I looked for the pressure that gives Sr2HfPbO6 (Fm-3m) a band gap of 5.14 eV, allowing 0.01 eV either way. The calculations use PBE0@PBE in GPAW 26.7.0. Before these calculations I relaxed the structures with r2SCAN. The available runs cover 0, 1.5, 3 and 4.5 GPa and nothing in between.

My first calculation is at 0 GPa. It gives 5.01 eV. My first run used a setting at one end of the available range, and the value came out too low. That left only the settings on one side. I ran 3 GPa next, and it gave 5.19 eV.

Drawing a straight line through the last two results puts the target at about 2.2 GPa. At 1.5 GPa, the nearest setting I can use, the result is 5.13 eV. This result meets the target within the tolerance, and three runs were enough.

Each run discussed in this entry appears in the following table, in the order it was made.

```
pressure (GPa)  band gap (eV)
0                        5.01
3                        5.19
1.5                      5.13
```